We search 10 films that contain aluminium for an ionisation energy of 4.656 eV, within 0.040 eV. One candidate is calculated at a time, with LAK in VASP. The crystal structures were relaxed with PBEsol before these calculations.

Earlier calculations provide the band gap for all candidates, as listed here.

\begin{tabular}{lrrr}
\hline
candidate & crystal structure & film & band gap (eV) \\
\hline
AlGa2SbAs2(010) & Imm2 & 8.3 Å & 1.114 \\
LiAlO2(001) & P4\_12\_12 & 4.7 Å & 4.019 \\
Al3BiAs2(100) & I-4m2 & 10.4 Å & 0.464 \\
Al5Sb3P2(11-20) & – & 11 Å, P at the surface & 1.804 \\
Al4C3(11-20) & R-3m & 8.3 Å & 1.272 \\
AlBN2(11-20) & P3m1 & 7.1 Å & 2.824 \\
AlGaPN(11-20) & P3m1 & 7.0 Å & 1.723 \\
AlIn4P5(11-20) & R3m & 8.2 Å & 1.889 \\
Al6SbAs2P3(100) & C2 & 18.0 Å & 1.343 \\
AlGa2N3(010) & Immm & 8.3 Å & 1.704 \\
\hline
\end{tabular}

Among films that contain aluminium, a larger band gap mostly goes with a higher ionisation energy. Earlier results show this, and the search uses it.

1. First we calculate AlBN2(11-20). The ionisation energy is 5.154 eV.
2. Too high. We pick a candidate with a smaller band gap, AlIn4P5(11-20) (1.889 eV). The result is 5.732 eV.
3. AlIn4P5(11-20) goes the wrong way. The band gap alone does not decide the result. We continue. Since the value was too high, Al3BiAs2(100) was calculated next, as its band gap of 0.464 eV was smaller. The result was 4.673 eV.

This is the crystal the search looked for.